We search 8 crystals of space group R3m for a basal-plane phonon-limited hole mobility at 300 K of 210.97 cm²/(V s), within 8.00 cm²/(V s), calculating one candidate after another with r2SCAN+D3(BJ) in VASP. For the mobility, the bands were fitted to HSE06 in VASP, and the electron–phonon couplings come from a GGA in Quantum ESPRESSO.

The table shows the band gap of every candidate, taken from earlier calculations.

| candidate | band gap (eV) |
|---|---|
| InTe | 0.74 |
| WTeS | 0.75 |
| Al2SeS | 1.64 |
| InSe | 0.82 |
| GaS | 1.89 |
| MoSeS | 0.92 |
| AlSe | 1.51 |
| InS | 1.26 |

For crystals of space group R3m, earlier results point to a pattern: when the band gap is larger, the basal-plane phonon-limited hole mobility at 300 K is mostly lower. We choose candidates with that in mind.

For InS, the first candidate, the basal-plane phonon-limited hole mobility at 300 K is 24.25 cm²/(V s).

Below the target, so a smaller band gap is next: WTeS with 0.75 eV. Result: 207.39 cm²/(V s).

This is the crystal we were after, found after two runs.